## Search among crystals that contain aluminium for a crystal with a specified band gap

We searched 10 crystals that contain aluminium for a crystal whose band gap equals 1.65 eV to within 0.10 eV, calculating one candidate at a time with PBEsol in VASP. Earlier calculations had given the volume per atom of every candidate. These values are collected in the following table.

```
candidate           volume per atom (Å³)
Al7GaN8 (P3m1)                      10.6
Al2Ru (P-1)                         13.7
TiAl (WC type)                      16.2
Al3Cu (P4/mmm)                      14.7
AlIn2N3 (Cmc2_1)                    13.6
AlPt (CsCl type)                    14.3
Ga3AlN4 (Cmc2_1)                    11.1
Al3Ga5N8 (Cm)                       11.0
Al3Cu (Cu3Au type)                  14.8
TiAl3 (P1)                          15.9
```

Earlier results for crystals that contain aluminium had shown a tendency for those with a larger volume per atom to have a smaller band gap, and the search made use of this.

1. The first candidate was TiAl, for which the band gap came out as 0.00 eV.
2. The value was below the target. A crystal with a smaller volume per atom, AlIn2N3 at 13.6 Å³, was calculated next and yielded 0.95 eV.
3. The straight line through the previous two results reached the target at a volume per atom of about 11.7 Å³. Among those left, Ga3AlN4 was nearest, at 11.1 Å³, and its result was 2.42 eV.

No further candidate was calculated. Taken together, the results and the search rule indicated volume per atom between 11.1 Å³ and 13.6 Å³ for the wanted crystal, yet no untried candidate had a value there. Of all the results, that of AlIn2N3 came closest, with 0.95 eV.